This work finds, by r2SCAN calculations with the unnamed code, the share of Sc replaced by Y for which the mean nearest-neighbour distance of Sc2InN3 (P4/mmm) equals 2.344 Å to within 0.010 Å. The accessible settings are limited to 0, 12.5, 62.5, 87.5 and 100 %.

A first calculation at 100 % returns 2.379 Å. Here the first setting, taken from one end of the range, gave too high a result. Consequently, the search moves to 62.5 %, which gives 2.307 Å. The linear estimate from the last two runs is about 82 %. At 87.5 %, nearest to it, the result is 2.369 Å. No setting meets the tolerance. The target of 2.344 Å lies between the results for the neighbouring settings 62.5 % and 87.5 %, yet neither is close enough. The closest is 87.5 %, with 2.369 Å. A straight line between the two results reaches the target at about 77 %.